# Biaxial strain in the (0001) plane as a control on the mean nearest-neighbour distance of MgZnO2 (R-3m)

The aim is to find the biaxial strain in the (0001) plane at which MgZnO2 (R-3m) attains a mean nearest-neighbour distance of 2.1540 Å, to within 0.0010 Å. Calculations with CHGNet 0.3.0 in the chgnet package provide the answer. Only the settings -1, 0, +1 and +2 % enter the calculations, so the answer must come from among them.

The first run, at -1 %, gives 2.1255 Å. The search now has a value that is too low. Because stretching a crystal usually moves its atoms apart, it turns to +1 %, and this run produces 2.1445 Å.

The linear estimate from the last two runs points to about +2.0 %. We run the nearest available setting, +2 %, and obtain 2.1536 Å. The value now falls within the tolerance, which ends the search after three runs.